At which biaxial strain in the (100) plane does the band gap of BaO2 (I4/mmm) come to 2.681 eV, within 0.001 eV? Calculations with r2SCAN in Quantum ESPRESSO 7.5 answer this. The structures used here come from an earlier relaxation with PBEsol. Runs are available only at the following settings: -1.6, -0.8, 0, +0.8 and +1.6 %.

Starting at 0 %, the calculation gives 2.672 eV.

That is too low. One run does not show which way to go, so a second run follows at +0.8 %. It gives 2.678 eV.

The last step went the right way but not far enough, so the next run goes further, to +1.6 %. It gives 2.681 eV.

That is within the tolerance of the target, so the search ends after three runs in total.